We want to know at which biaxial strain in the (001) plane the volume per atom of PtSn2 (fluorite) comes to 22.024 Å³, allowing 0.020 Å³ either way. PBEsol calculations in GPAW will tell us. You can only run the calculation at the following settings: -2.4, -1.6, -0.8 and 0 %.

At 0 %, the first calculation gives 22.304 Å³. So far the value is too high. Since stretching a crystal usually gives it more volume, the next run uses -1.6 %, which gives 22.027 Å³. This lies within the tolerance of the target, so no further runs are needed.